Using PBEsol in GPAW, we calculate the net spin moment per atom of 11 crystals that contain iron one at a time until we find one at 1.12 μB, within 0.06 μB. Earlier calculations already give the mean nearest-neighbour distance for every candidate. These values are collected here.

```
candidate    structure  mean nearest-neighbour distance (Å)
FeHO2             C2/c                                 1.57
LiFe6Si2Ge2        R3m                                 2.40
MnFeMo4B4         P4/m                                 2.12
MnFeCoPt          P4mm                                 2.50
FeRu             Fd-3m                                 2.58
Fe2NiSi          F-43m                                 2.42
ZrFe6Si5Ge       P-6m2                                 2.41
GaFe3Co4        P4/mmm                                 2.44
FeNiB             Fmmm                                 2.11
Fe9PtSn2          Cmmm                                 2.60
Mg3FeF8           Cmmm                                 1.99
```

We let earlier results guide the search. For crystals that contain iron, those with a larger mean nearest-neighbour distance have mostly shown a larger net spin moment per atom.

A first run for MnFeMo4B4 yields 0.39 μB. Since the value is too low, we picked GaFe3Co4, which has a larger mean nearest-neighbour distance of 2.44 Å. The result is 1.78 μB. A linear estimate from the two most recent results gives a mean nearest-neighbour distance of about 2.29 Å. The nearest remaining crystal is LiFe6Si2Ge2, with 2.40 Å, and it gives 0.82 μB. The result is below the target, which points to a crystal with a larger mean nearest-neighbour distance. Next is Fe2NiSi (2.42 Å), giving 1.14 μB. That matches the target of 1.12 μB within the tolerance, and the search ends after four runs.